## Finding the strain along [100] under uniaxial stress that gives NbAlO4 (C2/m) the wanted density

To find at which strain along [100] under uniaxial stress the density of NbAlO4 (C2/m) comes to 4.286 g/cm³, within 0.005 g/cm³, we ran calculations with PBEsol in VASP. Calculations can be run only at the following settings: -2.4, -1.2, 0, +1.2 and +2.4 %.

At -2.4 %, the first calculation gives 4.378 g/cm³. With the result too high, the choice of the next setting follows from the fact that stretching a crystal usually lowers its density. Running -1.2 % gives 4.356 g/cm³. The straight line through the last two points crosses the target at about +2.6 %. Running at +2.4 %, the closest available setting, gives 4.287 g/cm³. That result is close enough to 4.286 g/cm³, and the search stops.